At which strain along [11-20] under uniaxial stress does the volume per atom of CrW2MoN4 (P-3m1) come to 9.710 Å³, within a tolerance of 0.004 Å³? Calculations with MACE-MPA-0, carried out in MACE 0.3.16, are used to answer this. Runs were possible at -0.75, 0, +0.75 and +1.5 % only, and the discussion below is confined to these settings.

Beginning at 0 %, the first run returns 9.681 Å³. At +1.5 %, the calculation gives 9.740 Å³. This setting was selected because the preceding value was too low and because stretching a crystal usually gives it more volume.

The straight line defined by the last two results crosses the target at roughly +0.74 %. The run at +0.75 %, the nearest setting, gives 9.711 Å³. As this value is within the tolerance of the target, the search is concluded, having required three runs in total.